The search covers 14 crystals that contain boron, and ends when a candidate with a minimum direct gap of 2.522 eV, within 0.200 eV, is found. Each PBEsol calculation is done in Quantum ESPRESSO 7.5. The candidates and their mean nearest-neighbour distance, taken from earlier calculations, are shown below.

```
candidate          mean nearest-neighbour distance (Å)
Ga2InBN4 (Pm)                                   1.7779
HfCdB2O6 (R-3)                                  1.5454
GaB3P4 (Cm)                                     2.0004
Al2GaB3N6 (Cm)                                  1.6418
Ga2InB2P5 (I-4m2)                               2.1791
VBS4 (I-4)                                      1.9640
ScAl2BN4 (Pm)                                   1.7615
AlB3PN3 (Cm)                                    1.5739
AlGa2B3N6 (Cm)                                  1.6450
GaBAs2 (I-42d)                                  2.1834
AlGa2BN4 (Pm)                                   1.7424
Ba3Ge2B6O16 (P-1)                               1.5999
NaBBr4 (Cmcm)                                   2.1805
Mg2VBO6 (R3)                                    1.6468
```

In earlier results for crystals that contain boron, those with a larger mean nearest-neighbour distance have mostly had a smaller minimum direct gap. This trend, which holds for crystals that contain boron, is used to guide the choice.

First, Mg2VBO6 is calculated: 3.070 eV. The result exceeds the target, so a crystal with a larger mean nearest-neighbour distance is needed. AlGa2BN4, with 1.7424 Å, gives 2.903 eV. The last two results, joined by a straight line, reach the target at a mean nearest-neighbour distance of approximately 1.9605 Å. The next candidate is therefore VBS4 (1.9640 Å), giving 0.531 eV. Drawing a straight line through the two latest results gives a mean nearest-neighbour distance of about 1.7780 Å. Ga2InBN4, with 1.7779 Å, is the nearest of those remaining and gives 1.293 eV. The result falls short of the target, so a crystal with a smaller mean nearest-neighbour distance is needed. ScAl2BN4, with 1.7615 Å, gives 2.506 eV. This is the crystal being sought, so the search ends here.